At what pressure does ScAl3 (Cu3Au type) have a lattice parameter a of 4.04 Å, within 0.01 Å? This is determined by calculation, using PBE in VASP 6.6.1. Runs are limited to 0, 4, 8 and 12 GPa, and no intermediate settings are available.

The initial run was made at 0 GPa and gave 4.11 Å.

The result stands too high, and pressure usually shortens the lattice parameters. On that basis 8 GPa is chosen next and gives 4.00 Å.

On a linear estimate the target lies at roughly 5.1 GPa, so the next run was at 4 GPa. It gives 4.05 Å.

The result is within tolerance of the target of 4.04 Å, and the search closes here.